Search among crystals of space group Cm for a prescribed effective hole mass

Among 12 crystals of space group Cm, one with an effective hole mass of 0.74 mₑ, within 0.05 mₑ, is sought. The effective hole mass is calculated for one candidate at a time at the PBEsol level with VASP. Earlier calculations provide the band gap of every candidate, and these values are collected below.

| candidate | band gap (eV) |
|---|---|
| LaY3Si6N8O6 | 2.771 |
| Al4Ga3InN8 | 2.060 |
| ZnCd3Te2SeS | 0.486 |
| Ta2BiPS4O4 | 2.092 |
| Al5GaAs5P | 1.281 |
| ZnCu2SiSeS3 | 1.029 |
| Mg3Zn4Cd2Se9 | 1.259 |
| Al6GaInAs2P6 | 1.291 |
| Ga4InSb2P3 | 0.316 |
| ZnHgSnTe3 | 0.542 |
| AlGa7As6P2 | 0.785 |
| Mg3Pb3Se2S4 | 0.875 |

Earlier results for crystals of space group Cm show that a larger band gap mostly goes with a larger effective hole mass, and this trend is used to guide the choice of candidates.

A value of 0.45 mₑ is obtained for ZnCu2SiSeS3, the first candidate. A larger band gap is sought next because the value is too low, and Al5GaAs5P, with a band gap of 1.281 eV, gives 0.22 mₑ. For Al5GaAs5P, the deviation from the target increases rather than decreases, which shows that the band gap is not all that matters. The search proceeds. As the result is too low, Ta2BiPS4O4 is calculated next, its band gap of 2.092 eV being larger. It yields 1.57 mₑ. The value exceeds the target, so a candidate with a smaller band gap is chosen. For Al6GaInAs2P6 (1.291 eV), 0.27 mₑ is obtained. Since this result is too low, a crystal with a larger band gap is selected next: Al4Ga3InN8, with 2.060 eV, which gives 0.77 mₑ. The target of 0.74 mₑ is thus met by this crystal, and no further candidates were examined.